Question: at what thickness of a film with (001) faces does the mean nearest-neighbour distance of W (bcc) reach 2.722 Å, within 0.003 Å? I answered this with PBE calculations in Quantum ESPRESSO 7.5. The setting can only take the values 6.4, 11.2, 15.9 and 20.7 Å.

A first run at 15.9 Å yields 2.712 Å. That is too low, and one run does not show which direction helps, so I ran 6.4 Å as well: 2.625 Å. Since the last step went away from the target, a run at 20.7 Å on the other side gives 2.720 Å. The target was 2.722 Å, and this result is within the tolerance, which ends the search.

All runs described above, in the order they were made:

| thickness (Å) | mean nearest-neighbour distance (Å) |
|---|---|
| 15.9 | 2.712 |
| 6.4 | 2.625 |
| 20.7 | 2.720 |